# Search over biaxial strain in the (0001) plane for a prescribed density of AlGa4P4N (R3m)

Target: density of AlGa4P4N (R3m) equal to 4.139 g/cm³, tolerance 0.010 g/cm³. Variable: biaxial strain in the (0001) plane. Method: r2SCAN. Program: the unnamed code. Runs are available only at the following settings: -4.5, -3, -1.5 and 0 %.

Run 1, at 0 %: 4.042 g/cm³.

The current result is too low. It is known that stretching a crystal usually lowers its density. Accordingly, -3 % is chosen next. Result: 4.239 g/cm³.

A straight line through the two most recent results crosses the target at approximately -1.5 %. Calculated at -1.5 %: 4.139 g/cm³.

The result agrees with the target of 4.139 g/cm³ within the tolerance. The search is complete after three runs.

Each run described above appears below, ordered by time of execution.

| strain (%) | density (g/cm³) |
|---|---|
| 0 | 4.042 |
| -3 | 4.239 |
| -1.5 | 4.139 |